Selecting from crystals that contain selenium by band gap

We have 12 crystals that contain selenium and want one with a band gap of 2.332 eV, allowing 0.090 eV. Calculations with SCAN in VASP 6.6.1 are made for one candidate at a time. The crystal structures used here had been relaxed beforehand with r2SCAN.

For every candidate the mean atomic mass is known beforehand, and we list it below.

\begin{tabular}{lr}
\hline
candidate & mean atomic mass (u) \\
\hline
NaHSeO4 (P2\_1/c) & 24 \\
TlSe (I4/mcm) & 142 \\
Cd5TeSe2S2 (I-4m2) & 91 \\
Ti5Se3S (Cm) & 56 \\
SiGeSnSe6 (Cc) & 77 \\
CdSnSe (Cmme) & 103 \\
Pd4Bi4Te3Se (R3) & 144 \\
Hg3Pb3Se4S2 (P4mm) & 134 \\
K2SeBr3Cl3 (R3m) & 56 \\
Cd4Te3Se (Cm) & 114 \\
MgSn2Pb3Se6 (P3m1) & 113 \\
Mg5TeSeS3 (Imm2) & 42 \\
\hline
\end{tabular}

Among crystals that contain selenium, a higher mean atomic mass has mostly gone together with a smaller band gap in earlier results, and this guides our choice.

1. The first candidate is Pd4Bi4Te3Se, and its band gap comes out as 0.000 eV.
2. This is too low, so we turn to a crystal with a lower mean atomic mass: SiGeSnSe6, whose mean atomic mass is 77 u. It gives 1.497 eV.
3. Joining the last two results by a straight line, we expect the target at a mean atomic mass near 40 u. The closest remaining candidate is Mg5TeSeS3 (42 u), which gives 2.327 eV.

The search is finished, since this crystal comes close enough to 2.332 eV. It took three runs.